This search looked for the strain along [001] under uniaxial stress that brought the volume per atom of LaB6 (Pm-3m) to 10.00 Å³, within 0.01 Å³, using PBEsol calculations in Quantum ESPRESSO 7.5. No runs were possible at settings other than -1.5, -0.75, 0, +0.75 and +1.5 %.

A first run was made at 0 %, giving 10.07 Å³.

The last value was too high. The next setting, -1.5 %, was taken from the side indicated by the fact that stretching a crystal usually gives it more volume, and the run gave 9.94 Å³.

The straight line through the two latest points met the target at about -0.81 %. At -0.75 %, the nearest available setting, the result was 10.01 Å³.

That value was close enough to 10.00 Å³, and the search stopped there, having taken three runs.